Adjustment of pressure to a target density in Si3N4 (P6_3/m)

For Si3N4 (P6_3/m), the pressure is sought at which the density equals 3.253 g/cm³ within a tolerance of 0.006 g/cm³. The calculations use PBEsol in the unnamed code. At settings other than 0, 3, 6 and 9 GPa, no runs could be done.

A first run is made at 0 GPa. It gives 3.179 g/cm³.

The current result is too low, and pressure raises the density. This fixes the side on which the next setting is chosen. At 3 GPa the calculation gives 3.218 g/cm³.

By a linear estimate based on the last two runs, the target lies at about 5.7 GPa. The next run is therefore at 6 GPa, with the result 3.256 g/cm³.

The deviation from the target is now within the tolerance, and the search is concluded.